Goal of this workflow: a mean nearest-neighbour distance of 1.960 Å (within 0.001 Å) for NbSiC2 (P3m1), reached by adjusting the biaxial strain in the (0001) plane. Each run is an r2SCAN calculation in VASP. Calculations are possible at -1, 0, +1 and +2 %, and at no other settings.

Running at 0 % first, we obtain 1.963 Å. Running -1 % next gives 1.960 Å. This setting was chosen because the value was too high and stretching a crystal usually moves its atoms apart. That is close enough to 1.960 Å, and the search ends after two runs.